We want to find, among 8 crystals of space group C2, one whose minimum direct gap is 2.9 eV to within 0.2 eV. Each candidate is calculated in turn with PBE0@PBE in GPAW. Before these calculations, all structures were relaxed with PBEsol.

We already know the mean atomic mass of every candidate, as the table below shows.

```
candidate,mean atomic mass (u)
GeC3O8,19.7
MgZn4CdTe6,97.0
Si3CO8,18.7
Al4N3F3,20.7
SiCO4,17.3
Al5Ga2As7,57.1
Sn2CO6,38.4
GePb2O6,64.8
```

Earlier results for crystals of space group C2 show that those with a higher mean atomic mass mostly have a smaller minimum direct gap. This guides the choice of the next candidate.

Starting with SiCO4, we obtain 7.8 eV.

This is too high, so we turn to a crystal with a higher mean atomic mass: GePb2O6, with 64.8 u. It gives 2.1 eV.

From a linear estimate based on the last two candidates, a mean atomic mass of about 58.1 u should meet the target. The nearest remaining crystal is Al5Ga2As7, with 57.1 u, and its result is 2.9 eV.

This is the crystal that was sought, so the search ends here.